Share of Zr replaced by Hf needed to reach a target volume per atom in BaZr2SnO6 (Pmm2)

Using MACE-MPA-0+D3(BJ) in MACE, we determine at which share of Zr replaced by Hf the volume per atom of BaZr2SnO6 (Pmm2) comes to 15.105 Å³, within 0.020 Å³. Calculations are available only at the following settings: 0, 25, 50, 75 and 100 %.

A first calculation at 25 % yields 14.966 Å³. Since the result is too low and a single run gives no direction, the next calculation is at 50 %. The result is 14.840 Å³. Since the last step led away from the target, we try the other side, at 0 %, where the value is 15.091 Å³. Since this lies within the tolerance, the search is finished.

Each run mentioned above appears in the table below, listed in the order of execution.

<table>
<tr><th>share replaced (%)</th><th>volume per atom (Å³)</th></tr>
<tr><td>25</td><td>14.966</td></tr>
<tr><td>50</td><td>14.840</td></tr>
<tr><td>0</td><td>15.091</td></tr>
</table>